Which share of Se replaced by S gives Ga2TeSe (single layer) the wanted maximum zone-centre vibration frequency

For Ga2TeSe (single layer), the share of Se replaced by S is varied until the maximum zone-centre vibration frequency comes within 1.0 cm⁻¹ of 321.1 cm⁻¹. All runs use PET-MAD-S 1.6 in UPET. No setting other than 0, 33.3, 66.7 and 100 % is open for a run.

The search starts at 33.3 %. The result there is 301.9 cm⁻¹. The value lies below the target. A second point is needed. At 100 %, the result is 320.9 cm⁻¹. This is within the tolerance of the target. The search ends.